The volume per atom of InSe (R3m) depends on the strain along [1-100] under uniaxial stress. Target: 30.640 Å³, tolerance 0.020 Å³. Each run is an rVV10 calculation in the unnamed code. Results can be obtained only for -3, -2, -1 and 0 %.

We begin at -1 % and get 30.517 Å³. It is known that stretching a crystal usually gives it more volume. The value is too low, so 0 % is the next setting. It gives 30.646 Å³.

This falls within the tolerance, and the search is done. Interpolated estimate for exactly 30.640 Å³: about -0.05 %.